We look for a crystal with a surface energy of 1.6 J/m², within 0.1 J/m², among 9 films with (100) faces that contain arsenic. Each candidate is calculated separately with PBE, using SIESTA.

Previous calculations supply the mean nearest-neighbour distance of all candidates, as shown in the table below.

| candidate | crystal structure | film | mean nearest-neighbour distance (Å) |
|---|---|---|---|
| CsRb4Ca2As3(100) | I4/mmm | 8.2 Å | 3.2962 |
| Al2GaAs3(100) | I-4m2 | 8.0 Å | 2.4781 |
| TaNbAsP(100) | Imm2 | 10.2 Å | 2.5117 |
| AlGa2Sb2As(100) | Imm2 | 8.6 Å | 2.5966 |
| In3Sb2As(100) | I-4m2 | 9.2 Å | 2.7858 |
| SrPd2As2(100) | I4/mmm | 8.9 Å | 2.6568 |
| AlNi2As(100) | Pmn2_1 | 7.0 Å | 2.3514 |
| BaNi2As2(100) | I4/mmm | 8.2 Å | 2.5373 |
| BaNiCuAs2(100) | I-4m2 | 8.4 Å | 2.5551 |

In earlier results for films with (100) faces that contain arsenic, candidates with a larger mean nearest-neighbour distance have mostly had a lower surface energy. This is used here to narrow the choice.

The first calculation, for AlGa2Sb2As(100), yields a surface energy of 0.5 J/m². The result lies below the target, so the next choice is AlNi2As(100), with a smaller mean nearest-neighbour distance of 2.3514 Å. This gives 1.5 J/m². This is the crystal the search was looking for, so no further candidates need to be checked.